The question here is which of 14 crystals that contain cobalt has an elastic constant C44 of 134.68 GPa, within 4.00 GPa. The elastic constant C44 is calculated one candidate at a time with PET-OMat-S in UPET 0.3.1.

Previous calculations have established the volume per atom of each candidate. These values are collected here.

```
candidate    structure  volume per atom (Å³)
CoPt2Si6        I4/mmm                 15.06
Co3Pd2           P-3m1                 12.82
TiNbAl3Co3       P-4m2                 13.70
Fe5Co3Ni2       P4/mmm                 11.44
CrCoO3             R32                  9.43
Co2NiGe6         P-3m1                 15.18
CoNi3           P4/mmm                 10.92
CaZrCo10        P6/mmm                 13.39
Fe5Co2Ni2Pt     P4/mmm                 11.99
Co2Ni2Pd          R-3m                 11.89
CoSi2         fluorite                 12.81
Co3Au3Sn2        P-6m2                 16.41
Sc2Co3Ru3C2      P-4m2                 12.40
LaCoNiGe2        I-4m2                 17.48
```

Earlier results for crystals that contain cobalt show that those with a larger volume per atom mostly have a lower elastic constant C44. This guides the choice of the next candidate.

Starting with Co2NiGe6, we obtain an elastic constant C44 of 40.45 GPa.

Since the value is too low, the next candidate is CrCoO3, with a smaller volume per atom of 9.43 Å³. Its result is 143.83 GPa.

This is too high, so a crystal with a larger volume per atom is next: CoNi3, whose volume per atom is 10.92 Å³. It gives 132.63 GPa.

Since this is within the tolerance of the target, no further crystals need to be examined.